The aim is to find the biaxial strain in the (001) plane at which AuBr (P4_2/ncm) has an in-plane stress of 0.31 GPa, within 0.07 GPa. Each run is an r2SCAN+D3(BJ) calculation in VASP. Only -2.4, -1.2, +1.2 and +2.4 % are possible as settings for the runs.

A first run at +2.4 % gives 0.54 GPa. So far the result is too high. It is known that more stretching needs more tensile stress. This points to +1.2 % as the next setting, which gives 0.31 GPa. That meets the target within the tolerance, so the search finishes with two runs.